The question: at which uniaxial strain along x does the energy above the undeformed crystal of WSe2 (P6_3/mmc) reach 3.6 meV/atom, within 0.5 meV/atom? We answer it with PBE+D3(BJ) calculations in the unnamed code. Runs are possible only at +0.6, +1.8, +2.4 and +3 %.

At +2.4 %, the first run gives 6.7 meV/atom. We try +0.6 % next, because the value is too high and the energy rises as the crystal is deformed further. The run gives 0.4 meV/atom. So the answer lies between +0.6 % and +2.4 %. Next we try +1.8 %. Result: 3.8 meV/atom. Close enough. The search stops after three runs.